Which of 14 crystals of space group P4/mmm has a maximum zone-centre phonon frequency without LO shift of 173.40 cm⁻¹, within 20.00 cm⁻¹? Candidates were calculated one after another with SevenNet-0 in SevenNet 0.13.0. As a starting point, the following table gives the mean nearest-neighbour distance of each candidate from earlier calculations.

| candidate | mean nearest-neighbour distance (Å) |
|---|---|
| TiTaCo2 | 2.567 |
| ZrTiSn2O6 | 2.158 |
| Ga2Ni2N | 2.074 |
| ZrTi2PbO6 | 2.089 |
| HfNbPb2O6 | 2.229 |
| SrSn2PbO6 | 2.226 |
| Ca2TiSbO6 | 2.121 |
| CeWPb2S6 | 2.578 |
| AlAuPd6 | 2.753 |
| In6Ni | 2.848 |
| Co6WMo | 2.541 |
| Ba2CaTi3O9 | 2.139 |
| LuTiAl2O6 | 1.967 |
| LiZr2SbO6 | 2.223 |

Guided by earlier results for crystals of space group P4/mmm, candidates were chosen on the basis that a larger mean nearest-neighbour distance mostly goes with a lower maximum zone-centre phonon frequency without LO shift among them. We began with Ga2Ni2N, whose maximum zone-centre phonon frequency without LO shift comes out as 674.69 cm⁻¹. With the value above the target, we turned to CeWPb2S6, whose mean nearest-neighbour distance is larger at 2.578 Å, giving 401.50 cm⁻¹. Next, In6Ni was chosen for its larger mean nearest-neighbour distance of 2.848 Å, since the previous value was too high. It yields 147.33 cm⁻¹. Following the linear estimate of about 2.820 Å for the mean nearest-neighbour distance, the next candidate was AlAuPd6 (2.753 Å), which yields 189.23 cm⁻¹. With this result within the tolerance, the crystal meets the target of 173.40 cm⁻¹, and no further candidates were examined.